Among 10 crystals that contain yttrium, a crystal with a band gap of 2.665 eV, within 0.100 eV, was sought. Candidates were calculated one after another using PBEsol in GPAW. Earlier calculations had already given volume per atom for every candidate. These values are listed below.

| candidate | structure | volume per atom (Å³) |
|---|---|---|
| Y2MgGeO6 | P4/mmm | 10.74 |
| Y2C3N6 | C2/m | 12.39 |
| YP | rock salt | 21.96 |
| YNbCoAu | Amm2 | 18.23 |
| Y4SbAsS3 | P-6m2 | 25.20 |
| YSc2InO6 | R32 | 12.22 |
| YSc2InAs4 | I4/mmm | 21.85 |
| LiY2MgNi | Cmmm | 22.53 |
| YNbO4 | I-4m2 | 14.45 |
| YTaO4 | Cmmm | 13.11 |

Earlier results for crystals that contain yttrium showed that those with a larger volume per atom mostly had a smaller band gap. This guided the choice of candidates. YSc2InO6 was calculated first and gave 2.228 eV. The value was too low. The search moved to a smaller volume per atom with Y2MgGeO6 (10.74 Å³), which gave 2.684 eV. The tolerance was met with this crystal, and the search ended.